The density of crystals that contain oxygen: a search for a given value

Calculations with r2SCAN+D3(BJ)-ATM+SOC in the unnamed plane-wave code are performed on one candidate at a time to find which of 12 crystals that contain oxygen has a density of 1.8 g/cm³, within 0.3 g/cm³.

Known values of the mean atomic mass for the candidates are collected in the following table.

```
candidate	mean atomic mass (u)
AlIrO4 (I4_1md)	47
ZnO (zinc blende)	41
Li2ZrTeO6 (R3)	33
InIrO4 (I4_1md)	62
MoSO (P4/nmm)	48
KLiO (I4/mmm)	21
KCuO (I4/mmm)	40
PtSO (P4/nmm)	81
NaTaO3 (cubic perovskite)	50
H4CN2O (Pnma)	8
LaAlO3 (cubic perovskite)	43
LaCuO2 (R-3m)	59
```

Earlier results for crystals that contain oxygen show that those with a higher mean atomic mass mostly have a higher density. This trend was used to guide the choice of candidates.

The search is begun with AlIrO4, giving 8.1 g/cm³.

This result is too high, so a crystal with a lower mean atomic mass is taken next: KLiO, with a mean atomic mass of 21 u. It gives 1.8 g/cm³.

The target of 1.8 g/cm³ is reached within the tolerance, and the search was completed after two runs with this crystal.